Pressure required for a given volume per atom of LiI (rock salt)

The pressure is sought at which LiI (rock salt) has a volume per atom of 24.26 Å³, with a tolerance of 0.20 Å³. Calculations with PBE in ABINIT 10.8.3 decide the question. Runs can be performed at 0, 1, 2, 3 and 4 GPa, and at no other setting.

The search begins at 0 GPa, where the value obtained is 27.28 Å³.

The current result is too high, and pressure lowers the volume per atom. The search therefore moves to 2 GPa. Result: 25.11 Å³.

A straight line through the two most recent runs puts the target at roughly 2.8 GPa. The next run uses 3 GPa, the closest possible setting, and yields 24.30 Å³.

With this result the target of 24.26 Å³ is reached within the tolerance, and the search stops.

All runs described above are listed below in the order in which they were made.

| pressure (GPa) | volume per atom (Å³) |
|---|---|
| 0 | 27.28 |
| 2 | 25.11 |
| 3 | 24.30 |